Searching among crystals that contain tantalum for a given mean nearest-neighbour distance

Task: among 16 crystals that contain tantalum, find one with a mean nearest-neighbour distance of 2.2299 Å ± 0.0300 Å. Each candidate is calculated separately with LDA in VASP 6.6.1.

The table gives the known mean atomic mass of every candidate.

```
candidate  structure  mean atomic mass (u)
Zr2TaC2N        P3m1                  66.9
YTaGe2O6       Fm-3m                  51.1
HfTaNb2N4       Pmm2                  75.2
TiTaAl6         Cmmm                  48.8
ZrTaCN          P3m1                  74.5
TaAlO4         I-4m2                  45.3
TaAlRu2      Heusler                 102.5
TiTa2NbC4       Cmmm                  68.8
Ta3Au          Pm-3n                 185.0
TaRhW2        P4/mmm                 162.9
TaCoNiSi        P4mm                  81.7
TaPbS2         P-6m2                 113.1
Hf2TaIrO8       Cmm2                  71.5
TaSe2           Pa-3                 113.0
K2TaNbO6        R-3m                  44.8
TaW5N6          C2/m                  98.7
```

Earlier results for crystals that contain tantalum show that those with a higher mean atomic mass mostly have a larger mean nearest-neighbour distance. This guides the choice of candidates.

The calculation for Hf2TaIrO8, the first candidate, yields 2.0011 Å. Since that is too low, TaSe2, with a higher mean atomic mass of 113.0 u, is next. Result: 2.5768 Å. Linear estimate: mean atomic mass ≈ 88.0 u. Closest remaining candidate: TaCoNiSi, at 81.7 u. Result: 2.4061 Å. Too high, so next comes a crystal with a lower mean atomic mass: ZrTaCN, at 74.5 u. It gives 2.2441 Å. This crystal matches the target value 2.2299 Å, so the search stops after four runs.